The volume per atom of KSbS2 (C2/c) as a function of biaxial strain in the (001) plane

A series of PBE calculations in VASP was undertaken to establish the biaxial strain in the (001) plane at which the volume per atom of KSbS2 (C2/c) lies within 0.060 Å³ of 31.930 Å³. Calculations can be carried out only at the following settings: -0.75, 0, +0.75 and +1.5 %.

The initial run was made at −0.75 % and produced 30.799 Å³. It is established that stretching a crystal usually gives it more volume. Given that the value so far is too low, the next setting to examine is 0 %, and its result is 31.177 Å³. A straight line through the last two runs reaches the target at about +1.49 %. The nearest available setting is +1.5 %, which gave 31.951 Å³. The tolerance is met, and the search is accordingly closed.

For reference, all runs reported so far are summarised in the table below, in order of execution.

```json
[
  {"strain (%)": -0.75, "volume per atom (Å³)": 30.799},
  {"strain (%)": 0, "volume per atom (Å³)": 31.177},
  {"strain (%)": 1.5, "volume per atom (Å³)": 31.951}
]
```